The aim is to find the pressure at which CO2 (rutile) has a median optical transition energy of 10.751 eV, to within 0.020 eV. I use MVS in VASP 6.6.1. The geometries come from an earlier relaxation with HSE06+D3. The settings I can compute are limited to 0, 2, 4 and 8 GPa.

The first run, at 0 GPa, gives 10.390 eV. My first run used the setting at one end of the range, and its result came out too low. That leaves only settings on one side, so I ran 4 GPa next, which gives 10.643 eV. The last step went the right way but not far enough, so I go on to 8 GPa. It gives 10.742 eV. It matches the target of 10.751 eV within the tolerance. Search complete.